The aim here is to find the strain along [1-100] under uniaxial stress at which Al2InAs2P (P3m1) has a lattice thermal conductivity at 300 K of 15.86 W/(m K), to within 0.03 W/(m K), using PET-OMat-S in UPET 0.3.1. The calculations are limited to a fixed set of settings, namely -2.25, -1.5, -0.75 and 0 %.

At 0 %, the starting point, the result is 16.42 W/(m K).

With the first run already at an end of the range and its value too high, there was just one direction left to go. Moving that way to −0.75 % gave 15.87 W/(m K). That is within the tolerance, so the search stops here.